**Finding the biaxial strain in the (001) plane that gives CoNiSi4 (P4/mmm) a desired in-plane stress**

This section seeks the biaxial strain in the (001) plane at which CoNiSi4 (P4/mmm) attains an in-plane stress of −3.251 GPa, to within 0.700 GPa, using PBEsol as implemented in VASP 6.6.1. Calculations are available only at -3, -1.5, +1.5 and +3 %, so the answer can be given only in terms of these settings.

Starting at +1.5 %, the first run returns 3.275 GPa. The present value is too high. Given that more stretching needs more tensile stress, the appropriate step is towards −3 %, and the run at that setting returned −6.904 GPa. A linear estimate from the two latest runs gives about −1.4 % for the target, and the nearest available setting, −1.5 %, produces −3.413 GPa. The search concludes at −1.5 % with a value of −3.413 GPa, meeting the target of −3.251 GPa after three runs.